## How the strain along [010] under uniaxial stress sets the volume per atom of WMoC2 (Pmm2)

The question is simple: for which strain along [010] under uniaxial stress does the volume per atom of WMoC2 (Pmm2) come to 10.41 Å³, within a margin of 0.01 Å³? Calculations with r2SCAN in GPAW 26.7.0 supply the answer. Only certain settings are open to the calculations here, namely -1.6, -0.8, 0, +0.8 and +1.6 %.

A first calculation at 0 % comes out at 10.36 Å³. Because stretching a crystal usually gives it more volume, a value that is too low points towards +0.8 %. Running that setting yields 10.41 Å³. Close enough to the target of 10.41 Å³, that result ends the search.